Among 15 crystals of space group R3m, a crystal with a band gap of 5.08 eV, within 0.07 eV, is sought. The candidates are calculated individually with r2SCAN in VASP. Previous calculations give the following formation energies for the candidates.

\begin{tabular}{lr}
\hline
candidate & formation energy (eV/atom) \\
\hline
AlIn4N5 & -0.3446 \\
InCdBiTe & -0.2994 \\
InBBi2 & 0.5563 \\
Al3B2As3P2 & -0.2642 \\
Ti2Ta5SiC6 & -0.7445 \\
Zn4CdSe2S3 & -0.8682 \\
MgZnIN & -0.4101 \\
Zn3Cd2Se4S & -0.8050 \\
B5SbAs2P2 & -0.0812 \\
Lu2YAlN4 & -1.7747 \\
AlBSbN & 0.0463 \\
AlSbAsP & -0.1273 \\
Al2O3 & -3.2659 \\
CdSnAsP & -0.1373 \\
ZnInPTe & -0.4622 \\
\hline
\end{tabular}

For crystals of space group R3m, previous results indicate that the band gap is mostly smaller where the formation energy is higher. The choice of candidates is guided accordingly. The search starts with Al3B2As3P2, and the result is 0.78 eV. The last value being too low, Al2O3 follows, with a lower formation energy of -3.2659 eV/atom. It returns 5.08 eV. This candidate satisfies the target within the tolerance, which completes the search after two runs.